## Finding the biaxial strain in the (001) plane at which TaNbN (Cm) reaches a target density

Target: a density of 11.902 g/cm³ for TaNbN (Cm), with a tolerance of 0.020 g/cm³. We vary the biaxial strain in the (001) plane and calculate each case with PBEsol in VASP. The available runs are at -1.5, -0.75, 0, +0.75 and +1.5 % only.

The first run, at 0 %, gives 12.120 g/cm³.

The current value is too high, and stretching a crystal usually lowers its density. So the next run uses +1.5 %. The result is 11.915 g/cm³.

That is within the tolerance, so the search stops here.